Among 14 crystals that contain carbon, the search looks for a longitudinal speed of sound of 5.887 km/s, within 0.300 km/s. Each candidate receives its own calculation with PET-OMAD-S in UPET.

Each candidate already has a calculated mean nearest-neighbour distance from earlier work, listed here:

| candidate | mean nearest-neighbour distance (Å) |
|---|---|
| TiTaSi2C4 (P3m1) | 1.943 |
| Sc2PC2 (I4/mmm) | 1.924 |
| WC (WC type) | 2.193 |
| SiC7 (P-43m) | 1.625 |
| Si3Ge3SnC (Pmm2) | 2.178 |
| TiTa2VC4 (C2/m) | 2.144 |
| Nb2Ge3C5 (R3m) | 2.011 |
| TiRuWC (P-6m2) | 2.244 |
| TiB12C2 (R-3m) | 1.674 |
| Nb2VCN2 (P3m1) | 2.127 |
| TaC (zinc blende) | 2.075 |
| HfNb3Si2C6 (P3m1) | 1.992 |
| HfC (rock salt) | 2.305 |
| ZrHfCN (Pm) | 2.258 |

For crystals that contain carbon, earlier results link a larger mean nearest-neighbour distance to a lower longitudinal speed of sound in most cases. The choice of the next candidate follows this trend. A calculation for TiB12C2, the first candidate, gives a longitudinal speed of sound of 12.036 km/s. The value is too high, so TiTa2VC4, with a larger mean nearest-neighbour distance of 2.144 Å, comes next and gives 6.959 km/s. By a linear estimate, the target corresponds to a mean nearest-neighbour distance of about 2.243 Å. Of the candidates left, TiRuWC with 2.244 Å comes closest and returns 5.788 km/s. The crystal therefore fits the target, which ends the search.